Here's the question. At what strain along [001] under uniaxial stress does the volume per atom of VNiCu (Imm2) reach 11.615 Å³, within 0.020 Å³? We answer it with PET-OMat-S calculations in UPET. Runs are possible at -3, -1.5, 0, +1.5 and +3 %. That's the full list.

The first run is at 0 %, and it gives 11.784 Å³.

The last value was too high. We know stretching a crystal usually gives it more volume. That tells us the side to search. −3 % is next, and it gives 11.623 Å³.

Close enough to 11.615 Å³. We can stop.